Calculations with PBE in GPAW 26.7.0 were run on one candidate at a time to find which of 10 crystals of space group R-3m that contain bromine had a band gap of 4.1 eV, within 0.1 eV. For each candidate, the mean atomic mass was known beforehand:

```
candidate	mean atomic mass (u)
SrCaBr4	74.6
Cs4NbTlBr12	99.3
KLaBr4	82.9
Cs4NbBiBr12	99.6
Hg2PBr	128.0
Cs4NbGaBr12	91.8
Cs4NbAlBr12	89.5
Hg2AsBr	139.0
Cs4NbInBr12	94.3
Hg2BiBr	172.5
```

For crystals of space group R-3m that contain bromine, earlier results indicated that band gap mostly fell as mean atomic mass rose, with a higher mean atomic mass giving a smaller band gap. Candidates were chosen accordingly.

1. KLaBr4 was calculated first and gave 3.2 eV.
2. Being too low, the value called for a crystal with a lower mean atomic mass. SrCaBr4, at 74.6 u, was chosen and gave 4.0 eV.

Its result lay close enough to the target of 4.1 eV, so this was the crystal that was looked for.